My goal was a mean nearest-neighbour distance of 1.7807 Å for B2AsN (P-4m2), within 0.0009 Å, by adjusting the biaxial strain in the (110) plane. I did the calculations in VASP 6.6.1 at the rSCAN level. Any run I do has to be at one of -1, -0.5, 0, +0.5 and +1 %, as no other settings are possible.

My first run, at -0.5 %, gave 1.7763 Å. The last result was too low, and since stretching a crystal usually moves its atoms apart, 0 % was the sensible next setting. That run gave 1.7808 Å. This is close enough to 1.7807 Å, and the search ended with that run.